### MgZnO2 (R3m): electron affinity as controlled by thickness of a film with (11-20) faces

The question addressed here is what thickness of a film with (11-20) faces gives MgZnO2 (R3m) an electron affinity of 3.41 eV, to within 0.01 eV. Each step is a calculation with HSEsol, carried out in VASP. Geometry relaxation was done separately with PBE, and the resulting structures were used as they stood. The available settings are limited to 4.9, 6.5, 8.2 and 9.8 Å.

A first calculation at 4.9 Å returns 3.12 eV. An undershoot at the very first run, which used the outermost setting, leaves a single direction open. Moving one step in that direction, to 8.2 Å, gives 3.33 eV. Still short of the target, though heading the right way. Continuing to 9.8 Å gives 3.41 eV. This is within the tolerance of the target, so the search ends here.